**Search among crystals that contain nitrogen for a given mean nearest-neighbour distance**

Which of the 10 crystals that contain nitrogen reaches a mean nearest-neighbour distance of 1.9889 Å, within 0.0200 Å? To answer this, PBE+D4 calculations in CP2K 2026.2 are run for one candidate at a time.

For every candidate, the known mean atomic mass is given in the following table.

| candidate | structure | mean atomic mass (u) |
|---|---|---|
| AlB3N4 | Imm2 | 14 |
| AlInSbN | P3m1 | 69 |
| Al2GaInN4 | Pm | 37 |
| NaNO2 | Imm2 | 17 |
| B3PN2 | Amm2 | 15 |
| P3N5 | Imm2 | 20 |
| Al2PN | P3m1 | 25 |
| ZnSiN2 | R3m | 30 |
| Ga2PN | P3m1 | 46 |
| In2PN | P3m1 | 69 |

Earlier results for crystals that contain nitrogen show that those with a higher mean atomic mass mostly have a larger mean nearest-neighbour distance, and this guides the choice.

The search opens with ZnSiN2, which gives 1.7799 Å.

This is too low, so a crystal with a higher mean atomic mass is next: Ga2PN, with 46 u. It gives 2.0746 Å.

Linear estimation from the last two results suggests a mean atomic mass of about 41 u. With 37 u, Al2GaInN4 is the nearest candidate left. It yields 1.9237 Å.

Here the screening comes to an end with no hit. The rule behind the search, together with the results so far, calls for a mean atomic mass between 37 u and 46 u, and the list of untried candidates holds none in that range. With 1.9237 Å, the value for Al2GaInN4 was the closest.